For TiC (rock salt), the aim is a pressure of -3 GPa, within 3 GPa, by adjusting the volume per atom. Each run is calculated with r2SCAN+D4 in VASP. No settings other than 9.549, 9.752, 9.955 and 10.564 Å³ were accessible to the calculations.

At 9.549 Å³, the first run yields 17 GPa. The result is too high, and because a smaller volume means a higher pressure, the search moves to 9.955 Å³, where the value is 4 GPa. The last step went the right way but not far enough, so the next run is at 10.564 Å³. It gives -11 GPa. Between the neighbouring settings 9.955 Å³ and 10.564 Å³ the value passes through the target of -3 GPa, but neither result is within the tolerance. Of the two, 9.955 Å³ comes closest, with 4 GPa. Interpolating linearly, the target would be reached near 10.24 Å³.

Each run described above appears in the table below, in the order carried out.

| volume per atom (Å³) | pressure (GPa) |
|---|---|
| 9.549 | 17 |
| 9.955 | 4 |
| 10.564 | -11 |